### Finding a crystal with a set band gap among crystals of space group P6_3mc

Candidates: 8 crystals of space group P6_3mc. Wanted: a band gap of 2.0 eV, allowing 0.1 eV. Each is calculated in turn with LDA (VWN) in FLEUR. The crystal structures used here come from relaxations done with r2SCAN.

The mean atomic mass of each candidate is already known:

```json
[
  {"candidate": "ZnHgSe2", "mean atomic mass (u)": 105.98},
  {"candidate": "TiSi2C3", "mean atomic mass (u)": 23.34},
  {"candidate": "SiC", "mean atomic mass (u)": 20.05},
  {"candidate": "ZnHgS2", "mean atomic mass (u)": 82.52},
  {"candidate": "HfSi2C3", "mean atomic mass (u)": 45.12},
  {"candidate": "ZrSiC2", "mean atomic mass (u)": 35.83},
  {"candidate": "HfSiC2", "mean atomic mass (u)": 57.65},
  {"candidate": "ScAuGe", "mean atomic mass (u)": 104.85}
]
```

In earlier results for crystals of space group P6_3mc, a smaller band gap was mostly found together with a higher mean atomic mass. This steers the choice.

Started with ZnHgS2. Its band gap comes out at 0.2 eV.

Too low, so next a crystal with a lower mean atomic mass: SiC (mean atomic mass 20.05 u), which gives 2.0 eV.

This crystal meets the target of 2.0 eV. Search ended after two runs.